Adjusting biaxial strain in the (001) plane to reach a set mean nearest-neighbour distance in Ba2TiSnO6 (P4/mmm)

Runs with PBE in CP2K were made to find the biaxial strain in the (001) plane at which Ba2TiSnO6 (P4/mmm) had a mean nearest-neighbour distance of 2.174 Å, within 0.001 Å. The workflow allowed runs at -3, -2, -1 and 0 % and at no other settings.

At 0 %, the first run gave 2.198 Å.

The current value was too high, and stretching a crystal usually moves its atoms apart. Accordingly, −2 % was chosen as the next setting. Its run gave 2.184 Å.

A straight line through the last two runs reached the target at about −3.4 %. The nearest setting available was −3 %, which gave 2.174 Å.

With the result within the tolerance around the target of 2.174 Å, the search was complete after three runs.